### Biaxial strain in the (110) plane as a handle on the strain normal to the plane of HfSi2SnO8 (I-4m2)

So, for HfSi2SnO8 (I-4m2), we're looking for the biaxial strain in the (110) plane where the strain normal to the plane comes out at -2.4 %, within 0.2 %. Each run is a PBEsol calculation in ABINIT. Our options for the calculation are -2, -1, +1 and +2 %. Any answer has to be one of these.

The first run, at -2 %, gives 2.4 %.

Here is the reasoning. The value is too high, and a crystal that is stretched in a plane usually gets thinner across it. Following that, we pick -1 % and get 1.2 %.

A linear estimate from the last two runs points to about +2.0 %. Taking the nearest available setting, +2 %, we get -2.4 %.

Here the result is inside the tolerance, and the search is done after three runs.